Search over biaxial strain in the (001) plane for NaCl (rock salt). Goal: band gap 5.61 eV ± 0.01 eV. Each run uses r2SCAN in Quantum ESPRESSO. The crystal structures were relaxed beforehand with PBE. The available settings are limited to -2.4, -1.2, 0, +1.2 and +2.4 %.

First run, at 0 %: 5.75 eV. Too high. With one run the direction is unknown, so a second run is made at -1.2 %: 5.81 eV. A straight line through the last two runs reaches the target at about +2.8 %. The nearest available setting, +2.4 %, gives 5.60 eV. The target was 5.61 eV. This result is within tolerance, and the search stops here.

The table gives every run in chronological order.

| strain (%) | band gap (eV) |
|---|---|
| 0 | 5.75 |
| -1.2 | 5.81 |
| 2.4 | 5.60 |